### Tuning the in-plane stress of Co2Pt3Si10 (I4/mmm) by biaxial strain in the (001) plane

This search concerns Co2Pt3Si10 (I4/mmm): which biaxial strain in the (001) plane gives an in-plane stress of 2.09 GPa, within 0.40 GPa? Each run is a PBEsol calculation in VASP 6.6.1. We can only run the calculations at -2.4, -1.2, +1.2 and +2.4 %.

Run one is at +2.4 %. It gives 3.39 GPa.

The current value is too high. From physics, more stretching needs more tensile stress. That points us to +1.2 %, and the run gives 1.84 GPa. This meets the target of 2.09 GPa within the tolerance. The search is complete.